The question was at which biaxial strain in the (001) plane the volume per atom of BaZr2PbO6 (Pmm2) reaches 14.976 Å³, within 0.030 Å³. I answered it with PET-MAD-S 1.6 calculations in UPET. For the setting itself, the options are limited to 0, +1, +2 and +3 %.

I started at +2 %, which gave 15.170 Å³.

With the current value too high, and given that stretching a crystal usually gives it more volume, the sensible next step was 0 %. It produced 14.764 Å³.

Going by a straight line through the last two points, about +1.0 % should hit the target. The nearest setting, +1 %, gave 14.959 Å³.

With that, the target of 14.976 Å³ is met within the tolerance, and the search is done.